At which pressure does the mean nearest-neighbour distance of InBN2 (R3m) reach 1.7077 Å, within 0.0010 Å? We answer this with calculations using PBE in CP2K. Runs are available at 0, 2, 4 and 8 GPa and at no other settings.

Our starting point is 8 GPa, which gives 1.6988 Å.

The value so far is too low. We know that pressure usually brings the atoms closer together, so the next setting to try is 4 GPa. It gives 1.7079 Å.

This result is close enough to the target, so the search stops after two runs.